Among 11 crystals of three elements, I searched for the one whose band gap is 1.918 eV, with a tolerance of 0.090 eV. I calculated the band gap for each candidate in turn using BLYP+D3(BJ) in SIESTA. For the geometry of each crystal I used structures relaxed earlier with PBEsol. For every candidate the mean atomic mass was known beforehand, as shown in the table.

```
candidate         structure  mean atomic mass (u)
Al5Sb3As2              Imm2                    65
Ga3SbAs2               Imm2                    80
KCdF3      cubic perovskite                    42
Ga2CdS4                 I-4                    54
Al2GaP3                Imm2                    36
AlGaO3                   Cm                    29
KZnF3      cubic perovskite                    32
Bi3Se4Br               C2/m                   128
Al5As2P3               Imm2                    38
ZnGa2S4                 I-4                    48
RbTlTe                 Pnma                   139
```

Among crystals of three elements, a higher mean atomic mass mostly goes with a smaller band gap, according to earlier results. This helped me decide which candidate to try. I began the search with ZnGa2S4 and obtained 2.612 eV. To bring the result down, I went to Ga3SbAs2, which has a higher mean atomic mass (80 u). Its result was 0.000 eV. Using the last two results for a linear estimate, I expected the target at a mean atomic mass of about 57 u. Among the remaining crystals, Ga2CdS4 with 54 u was the nearest, and its result was 2.417 eV. From a linear estimate based on the last two results, the target should lie near a mean atomic mass of 59 u. The closest remaining candidate was Al5Sb3As2, at 65 u, which gave 1.173 eV. In the end, the search gave no crystal in the range I needed. My results and the search rule placed the wanted mean atomic mass between 54 u and 65 u, and none of the candidates still open to me has a value there. The nearest result I obtained belongs to Ga2CdS4, with 2.417 eV.